Among 15 films that contain silicon, we look for an ionisation energy of 5.5 eV within 0.1 eV, computing each candidate with PBE in GPAW. We take the crystal structures as relaxed with PBEsol and do not relax them again.

We take the band gap of each candidate from earlier calculations and collect it in the table below.

```
candidate	crystal structure	film	band gap (eV)
ZrSiC2(11-20)	P6_3mc	8.2 Å	0.917
Si2GeSn(11-20)	R3m	8.2 Å, H-capped	1.134
SiO2(100)	P4_12_12	7.6 Å	5.707
Sc2TiSiO7(010)	Cm	13.0 Å	3.719
Ge2SiN4(010)	P2_1/m	7.6 Å	1.039
TiPdSi(110)	half-Heusler	10.3 Å	0.163
Si3GeSn2(100)	Imm2	4.1 Å, H-capped	1.499
Mg5Si5Bi2As8(11-20)	–	10 Å, Bi at the surface	0.261
SiC(10-10)	P6_3mc	10.7 Å, H-capped	2.564
Y2Si3N4O3(100)	P-42_1m	7.6 Å	1.411
Si3Ge2C(100)	I-4m2	3.6 Å	0.185
SiTe2(110)	I-42d	20.0 Å	0.942
MgSiN2(010)	Pna2_1	16.2 Å	3.093
Y2HfSiO7(010)	Cm	13.8 Å	3.896
Si2CN4(100)	Aea2	5.5 Å	3.529
```

The choice follows a trend seen in earlier results for films that contain silicon. Those with a larger band gap mostly also have a higher ionisation energy. We begin with SiC(10-10) and find 5.0 eV. Since the result is too low, we go to a larger band gap: Si2CN4(100), at 3.529 eV, gives 6.2 eV. Drawing a straight line through the last two results, we expect the target at a band gap of about 2.966 eV. The nearest candidate left is MgSiN2(010) (3.093 eV), which yields 5.5 eV. The value meets the target of 5.5 eV within the tolerance, so this crystal is the one we want.